GaP (zinc blende): matching a target longitudinal speed of sound by varying the share of Ga replaced by Al

The task was to set the share of Ga replaced by Al so that GaP (zinc blende) had a longitudinal speed of sound of 7.763 km/s, within 0.100 km/s. Calculations with PET-OMAD-S in UPET answered it. Runs were possible only at 0, 25, 50, 75 and 100 %.

The first run was at 0 %. It gave 5.774 km/s. The first run sat at the edge of the available settings, and its value came out too low. That left one side to search. 25 % came next and gave 6.126 km/s. We had moved the right way, though not enough. A run at 50 % gave 6.540 km/s. The direction was right and the step too short. So we tried 75 %, further on. The value was 7.067 km/s. That moved toward the target, but too little. We went further, to 100 %. It gave 7.724 km/s. This was within the tolerance. The search stopped.